## Searching crystals that contain scandium for a wanted density of states near the Fermi level

The question: which of 9 crystals that contain scandium has a density of states near the Fermi level of 0.329 states/eV per atom, within 0.030 states/eV per atom? The density of states near the Fermi level is calculated with PBE in Quantum ESPRESSO 7.5, one candidate at a time. The table gives the known mean atomic mass of each candidate:

```
candidate	structure	mean atomic mass (u)
ScNbInC	P6_3mc	66
ScHf2Nb	Pmm2	124
LiScC2	P4/nmm	19
Sc3TiN4	Pm-3m	30
YSc	R-3m	67
ScV4N5	P4/mmm	32
ScNbH2	Pmmm	35
ScB2	P6/mmm	22
ScZr2Al	Heusler	64
```

Earlier results on crystals that contain scandium help here. Where the mean atomic mass is higher, the density of states near the Fermi level is mostly higher. The next candidate is chosen on this basis. We start with ScV4N5. The result is 0.601 states/eV per atom. The result is too high. LiScC2 has a lower mean atomic mass, namely 19 u. It comes out at 0.219 states/eV per atom. The linear estimate from the last two results is a mean atomic mass of about 23 u. Among the remaining candidates, ScB2 is nearest, with 22 u. The result is 0.310 states/eV per atom. This is the crystal we were looking for. Its result matches the target, 0.329 states/eV per atom.